### Adjustment of biaxial strain in the (0001) plane to obtain a given mean nearest-neighbour distance in Pb3TeSe2 (P-3m1)

Calculations with PW91 in VASP 6.6.1 are used to identify the biaxial strain in the (0001) plane that brings the mean nearest-neighbour distance of Pb3TeSe2 (P-3m1) to 3.1327 Å, within 0.0020 Å. Results can be obtained at -1.5, -0.75, 0, +0.75 and +1.5 %, and at no other settings.

At 0 %, the first run produces a value of 3.1397 Å.

The result so far is too high. The relation that stretching a crystal usually moves its atoms apart determines the side on which the search continues, and the calculation at −0.75 % yields 3.1321 Å.

This agrees with the target within the tolerance, so no further calculation is required.

Interpolating between the calculated points, the target of exactly 3.1327 Å would be reached at approximately −0.691 %.